**Tuning the electron affinity of GaAlN2 (P3m1) by varying the thickness of a film with (11-20) faces**

We sought the thickness of a film with (11-20) faces at which the electron affinity of GaAlN2 (P3m1) reaches 3.69 eV, within 0.01 eV. The electron affinity was calculated with PBEsol+D3(BJ) in GPAW 26.7.0. All structures were first relaxed with PBE. Only 4.8, 6.3, 7.9 and 9.5 Å are available as settings for the runs.

The first run, at 6.3 Å, gives 3.72 eV. Too high. The next run, at 7.9 Å, shows which way to go: it gives 3.69 eV. This meets the target within the tolerance. The search required two runs.